At what strain along [100] under uniaxial stress does the volume per atom of RbLiSe (P4/nmm) come to 26.653 Å³ (within 0.030 Å³)? To find out, we ran rev-vdW-DF2 calculations in CP2K. The available settings are -2.4, -1.2, 0, +1.2 and +2.4 %, and no others can be run.

We start at 0 % and get 26.816 Å³.

So far the result is too high. The physics helps here: stretching a crystal usually gives it more volume. Following that, we go to −1.2 %, which gives 26.653 Å³.

This is close enough to the target of 26.653 Å³, which ends the search after two runs.